### Searching crystals of three elements for a target minimum direct gap

Among 8 crystals of three elements, the aim is to find a crystal with a minimum direct gap of 4.62 eV, within 0.10 eV. The calculations use PBEsol+D3(BJ) in the unnamed code and treat one candidate at a time.

Values of the volume per atom for all candidates come from earlier calculations and are shown here.

```
candidate,structure,volume per atom (Å³)
Si2N2O,Cmc2_1,11.75
W2SeS3,C2/m,17.08
KNbO3,P4mm,12.55
Mg2SiO4,spinel,9.24
AlAuS2,P6_3/mmc,18.38
Mg2TiO4,spinel,10.29
SrSnO3,cubic perovskite,13.13
Sn2CO6,C222,16.08
```

Since earlier results for crystals of three elements show that those with a larger volume per atom mostly have a smaller minimum direct gap, the volume per atom of each candidate offered a guide to where its minimum direct gap would lie.

The search starts with Mg2SiO4, which gives a minimum direct gap of 5.13 eV. The result lies above the target. The next candidate therefore has a larger volume per atom: Mg2TiO4, at 10.29 Å³, which gives 4.61 eV. The crystal therefore meets the condition, and no further candidates need to be checked.